Matching a required band gap within crystals that contain strontium

This section searches 8 crystals that contain strontium for a band gap of 2.68 eV, with a tolerance of 0.10 eV. Each candidate is calculated in turn with PBE using GPAW.

The table below lists the formation energy of every candidate, taken from earlier calculations.

| candidate | structure | formation energy (eV/atom) |
|---|---|---|
| SrCaW2O8 | I-4 | -2.65 |
| Sr2HfTiO6 | P4/mcc | -3.20 |
| SrPd2AsP | I4mm | -0.78 |
| SrAl2SnO6 | P-3m1 | -2.30 |
| SrB6 | Pm-3m | -0.45 |
| BaSrZrTiO6 | Pm | -3.17 |
| Rb2Ba3Sr3 | R3m | 0.12 |
| Ba3Sr3Sn2S2 | P-4m2 | -1.03 |

Among crystals that contain strontium, a higher formation energy mostly goes with a smaller value of band gap, according to earlier results. The search makes use of this.

Starting with SrPd2AsP, the band gap is found to be 0.00 eV. This result is too low, so the next candidate has a lower formation energy: BaSrZrTiO6, with -3.17 eV/atom. It gives 2.30 eV. To raise the value, the next candidate is Sr2HfTiO6, with a lower formation energy of -3.20 eV/atom. Its result is 2.61 eV. The crystal therefore meets the requirement, and no further candidate is examined.